## Search among crystals of space group I-42m that contain tellurium for a given transverse speed of sound

Which of 11 crystals of space group I-42m that contain tellurium comes to a transverse speed of sound of 1.96 km/s, within 0.02 km/s? Calculations with PBEsol in the unnamed plane-wave code, made one candidate at a time, answer this.

The table below lists the mean nearest-neighbour distance of each candidate, taken from earlier calculations.

```json
[
  {"candidate": "Mg2ZnHgTe4", "mean nearest-neighbour distance (Å)": 2.70},
  {"candidate": "Zn2AlAuTe4", "mean nearest-neighbour distance (Å)": 2.64},
  {"candidate": "Tl2HgSiTe4", "mean nearest-neighbour distance (Å)": 2.81},
  {"candidate": "CdAg2SnTe4", "mean nearest-neighbour distance (Å)": 2.75},
  {"candidate": "Zn2AlCuTe4", "mean nearest-neighbour distance (Å)": 2.58},
  {"candidate": "Al2CuAgTe4", "mean nearest-neighbour distance (Å)": 2.59},
  {"candidate": "ZnCu2GeTe4", "mean nearest-neighbour distance (Å)": 2.56},
  {"candidate": "MgCu2GeTe4", "mean nearest-neighbour distance (Å)": 2.59},
  {"candidate": "Li2CdSiTe4", "mean nearest-neighbour distance (Å)": 2.60},
  {"candidate": "CdAu2GeTe4", "mean nearest-neighbour distance (Å)": 2.69},
  {"candidate": "Mg2AlAgTe4", "mean nearest-neighbour distance (Å)": 2.68}
]
```

Earlier results show a tendency among crystals of space group I-42m that contain tellurium: a larger mean nearest-neighbour distance mostly goes with a lower transverse speed of sound. This served as a guide for the choice. I began with Li2CdSiTe4, which gave 1.49 km/s. This is too low, so I turned to a crystal with a smaller mean nearest-neighbour distance: ZnCu2GeTe4, whose mean nearest-neighbour distance is 2.56 Å. It gave 1.99 km/s. A straight line through the last two results put the target at a mean nearest-neighbour distance of about 2.56 Å. Of the remaining candidates, Zn2AlCuTe4 came nearest (2.58 Å) and gave 2.12 km/s. The result for Zn2AlCuTe4 moved away from the target, against the rule of thumb, so the mean nearest-neighbour distance is not all that counts. To bring the value down, I chose Al2CuAgTe4, whose mean nearest-neighbour distance is larger at 2.59 Å. Its result was 1.95 km/s. Its value matches the target of 1.96 km/s within the tolerance, so this is the crystal I was looking for.